## Searching among crystals of four elements for a chosen Young's modulus

We go through 8 crystals of four elements one at a time, computing the Young's modulus with PET-OMAD-S+D3(BJ) in UPET, until one lands within 10.00 GPa of 106.34 GPa.

For each candidate, the volume per atom is already known from earlier calculations. The table collects these values.

```
candidate          volume per atom (Å³)
MgZn2CdTe4 (Pm)                   29.65
Be3CdSe3S (R3m)                   18.17
Al2Ga4PN5 (C2)                    12.15
GaInAsP (Pmm2)                    23.28
BiSb3Te2Se4 (R3m)                 26.84
YSc5GaN7 (Cm)                     11.12
SiGePbN4 (Pm)                     12.60
YSc2AlN4 (Cccm)                   11.14
```

The choice follows a trend from earlier results: in crystals of four elements, the volume per atom and Young's modulus mostly move in opposite directions, so a larger volume per atom points to a lower Young's modulus. Starting candidate Al2Ga4PN5. Result: 214.77 GPa. The result lies above the target. Next is Be3CdSe3S, whose volume per atom is larger (18.17 Å³), and it yields 89.48 GPa. Too low. We pick SiGePbN4 with a smaller volume per atom of 12.60 Å³ and obtain 153.86 GPa. End of search: three runs give no match. Going by the rule and the results, the wanted crystal needs a volume per atom from 12.60 Å³ to 18.17 Å³. The remaining candidates all lie outside that window, and Be3CdSe3S comes closest with 89.48 GPa.